The aim is a density of 8.25 g/cm³ for NbAs (I4_1md), with a tolerance of 0.03 g/cm³. The required biaxial strain in the (110) plane is located by a series of PBEsol calculations in VASP. The settings considered here are restricted to -2, -1, 0, +1 and +2 %.

At 0 %, a value of 8.12 g/cm³ is obtained. It is known that stretching a crystal usually lowers its density. With the current value too low, the calculation was therefore repeated at -2 %, which yielded 8.39 g/cm³. A linear estimate from the last two runs places the target near -1.0 %. The closest setting available is -1 %, and it yields 8.26 g/cm³. This lies within the tolerance, and the search was concluded after three runs.

A complete list of the runs, arranged chronologically, is given in the following table.

```
strain (%)	density (g/cm³)
0	8.12
-2	8.39
-1	8.26
```